This section looks for a formation energy of −1.2985 eV/atom, within 0.0400 eV/atom, among 9 crystals that contain selenium. We compute the formation energy of each candidate separately, with MACE-MPA-0+D3(BJ) in MACE.

Each candidate is listed below with its known mean atomic mass.

| candidate | mean atomic mass (u) |
|---|---|
| AgSbP2Se6 (C2) | 76.5 |
| LiHf2CuSe5 (Cmcm) | 91.4 |
| YAlSe3 (R32) | 70.6 |
| Y2Cu2SeSO2 (Imma) | 56.0 |
| CuBiSeCl2 (Cmcm) | 84.5 |
| Bi4P2Se3 (P-3m1) | 126.1 |
| Sb4Te2SeS3 (Pm) | 91.7 |
| GaSe (R3m) | 74.3 |
| InSb2Se4Br (C2/m) | 94.3 |

In earlier results for crystals that contain selenium, the mean atomic mass and the formation energy mostly rise together. A higher mean atomic mass thus points to a higher formation energy. This guides the choice.

CuBiSeCl2 is calculated first. It gives −0.6834 eV/atom. The result is too high. We turn to a lower mean atomic mass and choose YAlSe3 (70.6 u). It yields −1.2774 eV/atom. This is the crystal that was sought.